We want the pressure at which NbP (I4_1md) has an elastic constant C44 of 103 GPa, give or take 1 GPa. The runs below use PET-OMAD-S in UPET 0.3.1. You can't pick an arbitrary value here. Runs are possible only at 0, 3, 6 and 12 GPa.

The run at 0 GPa is the starting point, and it yields 91 GPa. Too low on the first try, and that try was already at one end of the range. So the remaining candidates all lie on one side, and the next run uses 3 GPa, giving 94 GPa.

The linear estimate through the last two runs is about 12.0 GPa. Running the nearest setting, 12 GPa, gives 103 GPa. That meets the target within the tolerance, and the search ends here.